## A target density among crystals of space group P4/mmm that contain oxygen

The question is which of 10 crystals of space group P4/mmm that contain oxygen has a density of 5.918 g/cm³. A tolerance of 0.200 g/cm³ is allowed. Each candidate is calculated one at a time with LDA in VASP. The following table shows the mean atomic mass for each candidate. These values are known in advance.

```
candidate	mean atomic mass (u)
TaSnPb2O6	81
K2TaNbO6	45
Ca2TiSnO6	34
MnAlBi2O6	60
Cs2TaNbO6	64
Sr2ZrSnO6	48
Rb2TaNbO6	54
Ba2ScNbO6	51
MoTeO6	40
Sr2HfSnO6	57
```

Earlier results for crystals of space group P4/mmm that contain oxygen show a pattern. Those with a higher mean atomic mass mostly have a higher density. This guides the choice.

We start with Sr2HfSnO6. The result is 7.131 g/cm³.

This is too high. So a crystal with a lower mean atomic mass comes next. That is Sr2ZrSnO6, with a mean atomic mass of 48 u. It gives 5.950 g/cm³.

Sr2ZrSnO6 gives 5.950 g/cm³, which meets the target. The answer is Sr2ZrSnO6, after two runs.